For TiTaSi2Ge2 (F222), we look for the biaxial strain in the (001) plane that brings the in-plane stress to 2.533 GPa, within 0.500 GPa. The runs are done with MACE-MPA-0 in MACE. Runs can only be done at -1.6, -0.8, +0.8 and +1.6 %. Nothing in between is available.

A first run at -0.8 % gives a value of -2.854 GPa. We know that more stretching needs more tensile stress. With the value so far too low, the next setting to try is +1.6 %. It gives 5.193 GPa.

Joining the last two results by a straight line gives about +0.81 % for the target. At +0.8 %, the nearest setting, the result is 2.705 GPa. This meets the tolerance, which ends the search after three runs.